This search covered 12 tin-doped crystals that contain germanium and sought a gap between filled and empty levels of 0.507 eV, within 0.100 eV. Each candidate was calculated individually with r2SCAN using VASP.

The distance to the site's neighbours of each candidate, known from earlier calculations, is listed below.

```
candidate,crystal structure,defect,mean distance to neighbours (Å)
GeBiSbTe4,–,"Sn-doped, sheet, cell of 28 atoms",3.100
Si3Ge,P-3m1,"Sn-doped, cell of 32 atoms",2.517
Co4Si3Ge,R3,"Sn-doped, cell of 32 atoms",2.632
SiGeO4,P-42_1m,"Sn-doped, cell of 24 atoms",1.999
Ga4GeO8,C2/m,"Sn-doped, cell of 26 atoms",2.087
Be2SiGeP4,I-4,"Sn-doped, cell of 32 atoms",2.472
SiGe,Imm2,"Sn-doped, cell of 32 atoms",2.537
NaLiGeTeO6,R3,"Sn-doped, cell of 40 atoms",2.063
GeC7,P-43m,"Sn-doped, cell of 64 atoms",1.925
Zn2SiGeP4,I-4,"Sn-doped, cell of 32 atoms",2.474
Al4GeO8,C2/m,"Sn-doped, cell of 26 atoms",2.163
Si6GeC5,P31m,"Sn-doped, cell of 36 atoms",2.184
```

Earlier results for tin-doped crystals that contain germanium showed that those with a larger distance to the site's neighbours mostly had a smaller gap between filled and empty levels. This trend guided the choice of candidates.

The first candidate was Sn-doped SiGeO4, with a calculated gap between filled and empty levels of 3.562 eV. The value lay above the target, and the search moved to a larger distance to the site's neighbours. The candidate Sn-doped Co4Si3Ge, with a distance to the site's neighbours of 2.632 Å, gave 0.000 eV. Drawing a straight line through the last two results gave an estimated distance to the site's neighbours of about 2.542 Å. The closest remaining candidate was Sn-doped SiGe, with 2.537 Å, which gave 0.591 eV. The search among crystals ended here, as this candidate matched the target within the tolerance.